Which of 9 crystals that contain selenium has an effective electron mass of 0.344 mₑ, within 0.020 mₑ? I worked through them one at a time with mBJ calculations in VASP 6.6.1. I took the crystal structures from an earlier relaxation with r2SCAN+D3(BJ) and did not relax them again. Earlier calculations give the band gap of each candidate, listed in the table below.

| candidate | structure | band gap (eV) |
|---|---|---|
| InSbSe3 | R3m | 0.86 |
| Se2C | Pnma | 2.45 |
| ThSe3 | P2_1/m | 1.76 |
| Al4Se3S | P3m1 | 1.97 |
| In2Se2S | P-3m1 | 0.99 |
| Al8Te2Se3S3 | Cm | 1.90 |
| In8Te2Se3S3 | Cm | 1.25 |
| Th2Se3S3 | Pm | 2.20 |
| Hg2SeS | P2_1/m | 1.88 |

For crystals that contain selenium, earlier results show that those with a larger band gap mostly have a larger effective electron mass, so I used that to guide the choice.

First I calculated Hg2SeS and got 0.592 mₑ.

Since the value is too high, the next choice is ThSe3, whose band gap is smaller at 1.76 eV. The result is 0.502 mₑ.

With the value too high, the next candidate is In2Se2S, with a smaller band gap (0.99 eV). It yields 0.352 mₑ.

So this is the crystal I was looking for.